Here is a search problem. For RuTe2 (Pa-3), at which biaxial strain in the (001) plane does the density come to 8.332 g/cm³ within 0.020 g/cm³? The runs use PBE in the unnamed plane-wave code. The available settings are limited to 0, +1, +2 and +3 %.

As a starting point we take 0 %, which gives 8.759 g/cm³. The current value is too high, and stretching a crystal usually lowers its density. Both together point to +2 % as the next setting. Running it gives 8.480 g/cm³. Drawing a straight line through the last two points, we expect the target near +3.1 %. We run the closest setting, +3 %, and get 8.344 g/cm³. The result falls within the tolerance, so the search is finished after three runs.